Among 13 crystals that contain tin, I looked for one with a band gap of 3.6 eV, within 0.1 eV. I calculated the band gap with rSCAN in VASP, one candidate at a time. The structures used here had already been relaxed with PBEsol. Each candidate is listed below with its mean atomic mass, known in advance.

| candidate | structure | mean atomic mass (u) |
|---|---|---|
| SiGe3Sn2 | Imm2 | 80.6 |
| SnPbO3 | Pnma | 74.8 |
| InAgAu4Sn6 | P3m1 | 143.6 |
| Zn3Au3GeSn | Pm | 122.3 |
| SnSiO4 | C222_1 | 35.1 |
| Mn6AlSnC2 | P4/mmm | 49.9 |
| GeSnTeS | R3m | 87.8 |
| GaIn2Ag12Sn | I4/mmm | 107.0 |
| GeSn3O8 | Immm | 46.4 |
| Ge2SnTe3 | P-3m1 | 107.8 |
| WSnO5 | I4mm | 54.6 |
| Zr2HfSnO8 | P-1 | 50.6 |
| ZnSnAsP | P3m1 | 72.5 |

The choice of candidates follows earlier results for crystals that contain tin: there, those whose mean atomic mass is higher mostly have a band gap that is smaller.

I calculated SnPbO3 first. The result was 2.0 eV.

That is too low, so I moved to a crystal with a lower mean atomic mass: SnSiO4, at 35.1 u. It gave 3.6 eV.

This crystal is the one I was looking for, so the search ends here.